# Biaxial strain in the (010) plane as a means to set the volume per atom of InAgSeS (I2_12_12_1)

At which biaxial strain in the (010) plane does the volume per atom of InAgSeS (I2_12_12_1) come to 25.891 Å³, within 0.020 Å³? This is answered with PET-MAD-S 1.6+D3(BJ) in UPET 0.3.1. The available runs are limited to -1, 0, +1 and +2 %.

The first setting is 0 %. It gives 25.622 Å³. So far the value is too low. It is known that stretching a crystal usually gives it more volume. The search therefore moves to +2 %, which gives 25.900 Å³. This is within the tolerance. The search ends here.